Target: a Debye temperature of 334.0 K, within 8.0 K. The candidates are 11 crystals of two elements. Their Debye temperature is calculated one by one with MACE-MPA-0 in MACE 0.3.16. For all candidates, the mean atomic mass is known in advance. The values follow.

| candidate | mean atomic mass (u) |
|---|---|
| SiO2 (P6_222) | 20 |
| Ni5Cu (Cm) | 60 |
| CuRu3 (P-6m2) | 92 |
| Pt3Re (I4/mmm) | 193 |
| W2Mo5 (C2/m) | 121 |
| V2Mo (cubic Laves) | 66 |
| Cr3Mo (Fm-3m) | 63 |
| NbMo (P4/mmm) | 94 |
| GaP (zinc blende) | 50 |
| CuPt (P4/mmm) | 129 |
| NbO2 (P4_2/mnm) | 42 |

Among crystals of two elements, a higher mean atomic mass mostly goes with a lower Debye temperature. Earlier results show this. The choice of candidate follows from it.

1. The first candidate is CuPt. Its Debye temperature comes out at 279.7 K.
2. The value falls short. A lower mean atomic mass should help. NbMo has 94 u and gives 335.9 K.

That is the crystal looked for. No further candidates are needed.